Task: find the strain along [1-100] under uniaxial stress at which the Fermi velocity of NiCu (R-3m) reaches 3.759 ×10⁵ m/s, within 0.004 ×10⁵ m/s. Calculations with LDA in Quantum ESPRESSO 7.5 answer this. Only the following settings are available for runs: -2.4, -1.6, -0.8 and 0 %.

A first calculation at 0 % yields 3.675 ×10⁵ m/s. The opening run at the end of the available range fell short of the target. With one side excluded, -0.8 % is tried next. It gives 3.708 ×10⁵ m/s. A straight line through the last two runs reaches the target near -2.04 %. The nearest available setting, -2.4 %, gives 3.761 ×10⁵ m/s. That meets the target within the tolerance. The search stops here after three runs.